## Share of In replaced by Al and the shear modulus of InAs (zinc blende)

Calculations with PBEsol in VASP 6.6.1 are used to determine the share of In replaced by Al at which InAs (zinc blende) has a shear modulus of 39.23 GPa, within 0.50 GPa. Runs can be carried out at 25, 50, 75 and 100 %, and at no other settings.

The first run, at 75 %, gives 35.50 GPa.

Because the value falls short of the target and one run gives no direction, the next calculation is made at 100 %, with the result 39.37 GPa. This lies within the tolerance, and the search ends.